Calculations with vdW-DF2 in SIESTA were used to find the strain along [001] under uniaxial stress at which the density of states near the Fermi level of Nb3Au2 (I4/mmm) came to 0.76 states/eV per atom, to within 0.01 states/eV per atom. All crystals were taken in structures that had already been relaxed with r2SCAN. Runs were available for -3, -1.5, 0, +1.5 and +3 %, and only for these.

The search began at 0 %, which gave 0.71 states/eV per atom. The value was below the target. With one run only the direction was unknown, so −1.5 % was tried next, giving 0.69 states/eV per atom. From the last two runs, a linear estimate placed the target near +3.8 %. Since +3 % was the closest available setting, it was used, giving 0.76 states/eV per atom. The search ended here, since the result was within the tolerance.